Which of 14 crystals of two elements has a density of 2.4 g/cm³, within 0.3 g/cm³? We calculate the density for one candidate at a time with rVV10 in VASP 6.6.1. Each candidate's mean atomic mass is known in advance, as the following table shows.

```
candidate,structure,mean atomic mass (u)
PbSe,I4/mmm,143
TiMo,Cmmm,72
Al2Pt,I4/mmm,83
SbS2,C2/m,62
CoNi,R-3m,59
PtSi,zinc blende,112
CrTe2,CdI2 type,102
HfSe2,CdI2 type,112
MnCl2,P4/mmm,42
Ti3Hg,Pm-3n,86
CaSi2,P4_332,32
PbO,Pmn2_1,112
AlCo,CsCl type,43
MoO3,Cmcm,36
```

Earlier results for crystals of two elements show that those with a higher mean atomic mass mostly have a higher density, which helps guide the choice here. We begin with AlCo, whose density comes out as 6.1 g/cm³. The last result is too high, which points to a crystal with a lower mean atomic mass. For CaSi2, with 32 u, we get 2.4 g/cm³. This is the crystal we were looking for, so the search stops here.